For Ti (hcp) we ask which biaxial strain in the (0001) plane gives a density of 4.65 g/cm³ within 0.01 g/cm³. The answer comes from a series of r2SCAN calculations carried out in the unnamed plane-wave code. We can only run the calculation at the following settings: -2.4, -1.6, -0.8 and 0 %.

The first run, at 0 %, gives 4.59 g/cm³. At this point the value is too low. Recall that stretching a crystal usually lowers its density. Following this, we move to -1.6 %, which gives 4.69 g/cm³. Fitting a straight line through the last two results gives about -0.96 %. The next run is at -0.8 %, as close as we can get, and it gives 4.64 g/cm³. With this, we are within the tolerance of the target, and no further runs are needed.